Using PBE in GPAW, I went through 14 point defects in crystals that contain zinc one at a time to find one with a maximum gap near the Fermi level of 0.39 eV, allowing 0.04 eV.

Earlier calculations had given the change in volume per atom for every candidate, listed below.

| candidate | crystal structure | defect | change in volume (%) |
|---|---|---|---|
| Li4Zn4As3P | P-43m | In-doped, cell of 24 atoms | 4.68 |
| MgZn2Cd3S6 | P3m1 | In-doped, cell of 36 atoms | 0.91 |
| ZnSe | zinc blende | Li-doped, cell of 32 atoms | -0.21 |
| Zn2Cd3Te5 | Imm2 | 10% Cl | 2.27 |
| ZnBeS2 | P3m1 | Cl-doped, −3% biaxial strain in the (0001) plane, cell of 36 atoms | 0.81 |
| ZnTe | I-4m2 | 6.25% Cl, +1.2% biaxial strain in the (001) plane | -0.01 |
| Zn6SeS5 | P3m1 | 5% Cl | 1.62 |
| KZnP | P6_3/mmc | Ca-doped, −1% biaxial strain in the (0001) plane, cell of 24 atoms | -2.20 |
| ZnCd3Te4 | P-43m | As-doped, cell of 32 atoms | -1.54 |
| ZnSiN2 | P3m1 | In-doped, cell of 36 atoms | 2.70 |
| Zn2CdSe3 | P3m1 | 25% Al | 2.83 |
| Zn2TeSe | P3m1 | 5.56% Al | 1.17 |
| ZnCdSe2 | P3m1 | I-doped, cell of 36 atoms | 2.66 |
| Zn2AlCuSe4 | I-42m | Pb-doped, cell of 32 atoms | 3.10 |

I relied on a trend seen in earlier results for point defects in crystals that contain zinc: a larger change in volume per atom mostly came with a smaller maximum gap near the Fermi level.

First I calculated Cl-doped ZnBeS2. Its maximum gap near the Fermi level was 2.49 eV. The result was above the target, so the next candidate needed a larger change in volume per atom. I chose In-doped Li4Zn4As3P (4.68 %), which gave 0.41 eV. The result was within the tolerance, so the search among the crystals ended here after two runs.